### AlGaIn2N4 (Pm): share of N replaced by As required for a given mean nearest-neighbour distance

This search determined the share of N replaced by As at which the mean nearest-neighbour distance of AlGaIn2N4 (Pm) equalled 2.2095 Å within 0.0200 Å, using PBE in VASP. The runs were restricted to the following settings: 0, 25, 50, 75 and 100 %.

Starting at 75 %, the calculation returned 2.2729 Å. With the result too high and no direction yet known, the next run was placed at 100 %. It gave 2.5356 Å.

The last step had gone the wrong way, so the next run was made on the other side, at 25 %. It gave 2.0593 Å. A straight line through the last two runs reached the target at about 49 %. The nearest available setting, 50 %, gave 2.1574 Å. The results for the neighbouring settings 50 % and 75 % lay on either side of 2.2095 Å, and both were outside the tolerance. The closest was 2.1574 Å, obtained with 50 %. Interpolating linearly between the two results gave about 61 % for the target.